The task is to find the pressure at which the density of Zn4SeS3 (P-43m) reaches 5.1 g/cm³, within 0.1 g/cm³. Calculations with LDA in SIESTA answer this. Calculations are available only at 0, 5, 10 and 15 GPa.

The first run is at 5 GPa. It gives 4.8 g/cm³.
A result that is too low calls for a change of setting. The change is chosen because pressure raises the density. 10 GPa is taken next. It yields 5.1 g/cm³.
The tolerance is met. The search took two runs in total.